Films with (001) faces: identification of a crystal with a specified ionisation energy

Among 8 films with (001) faces, a crystal with an ionisation energy of 7.900 eV, within 0.070 eV, was sought. The ionisation energy was calculated for one candidate at a time with PBE in VASP. Structural relaxation was carried out beforehand with LDA. The band gap of each candidate, taken from earlier calculations, is listed below.

\begin{tabular}{lrrr}
\hline
candidate & crystal structure & film & band gap (eV) \\
\hline
TiO2(001) & – & 9 Å, O at the surface & 2.5 \\
LiF(001) & rock salt & 9.8 Å & 6.9 \\
NaF(001) & rock salt & 9.0 Å & 5.8 \\
Sc2AlN3(001) & Cmcm & 8.7 Å & 0.6 \\
SiO2(001) & P4\_12\_12 & 8.6 Å & 3.8 \\
TaNO(001) & P2\_1/c & 7.6 Å & 1.9 \\
AlGaO3(001) & C2/m & 11.0 Å & 1.7 \\
Ti3S2O4(001) & – & 9 Å, S at the surface & 0.5 \\
\hline
\end{tabular}

Earlier results for films with (001) faces show that those with a larger band gap mostly have a higher ionisation energy. This trend guided the choice of candidates. Starting with AlGaO3(001), the ionisation energy comes out as 6.761 eV. The result is too low. The next candidate, SiO2(001), has a larger band gap (3.8 eV) and gives 7.881 eV. This crystal is the one sought, and the search ends after two runs.